The task is to find, among 15 crystals of space group Pnma that contain oxygen, one whose lattice parameter c is 5.07 Å within 0.04 Å. Calculations use PBE in SIESTA, one crystal at a time.

The candidates and their known mean atomic masses:

| candidate | mean atomic mass (u) |
|---|---|
| AlHO2 | 15.0 |
| KClO3 | 24.5 |
| SrSnO3 | 50.9 |
| LiMnPO4 | 22.4 |
| CdSeO3 | 47.9 |
| SrZrO3 | 45.4 |
| LaInO3 | 60.3 |
| YAlO3 | 32.8 |
| YScO3 | 36.4 |
| SrNbO3 | 45.7 |
| YCoO3 | 39.2 |
| LiTaO3 | 47.2 |
| ScGaO3 | 32.5 |
| LaScO3 | 46.4 |
| LiNbO3 | 29.6 |

The choice is guided by earlier results for crystals of space group Pnma that contain oxygen: where the mean atomic mass is higher, the lattice parameter c is mostly larger as well.

LiMnPO4 is run first and yields 4.79 Å. To bring the value up, LiNbO3 follows, whose mean atomic mass of 29.6 u is higher. Result: 4.74 Å. The rule of thumb fails for LiNbO3, whose result moved off target. Since mean atomic mass is not all that counts, more candidates follow. To bring the value up, YCoO3 follows, whose mean atomic mass of 39.2 u is higher. Result: 5.16 Å. On a straight line through the last two points, the target lies near a mean atomic mass of 37.1 u. YScO3 (36.4 u) is nearest and yields 5.47 Å. This runs against the rule of thumb: YScO3 lands further from the target. Mean atomic mass is not the only factor. As the value exceeded the target, the next candidate was ScGaO3, whose mean atomic mass was lower at 32.5 u. The result was 5.08 Å. The result for ScGaO3, 5.08 Å, is within tolerance. In all, five runs.